Finding the biaxial strain in the (0001) plane that gives Si2GeC (P3m1) the wanted density

Question: which biaxial strain in the (0001) plane brings the density of Si2GeC (P3m1) to 3.963 g/cm³, within 0.005 g/cm³? We use PBEsol calculations in GPAW to find out. Only the settings -1, -0.5, 0, +0.5 and +1 % can be used for the runs.

First we calculate at 0 %. This gives 3.933 g/cm³. The value so far is too low. Since stretching a crystal usually lowers its density, we move to −0.5 %. It gives 3.960 g/cm³. That meets the target of 3.963 g/cm³. No more runs are needed.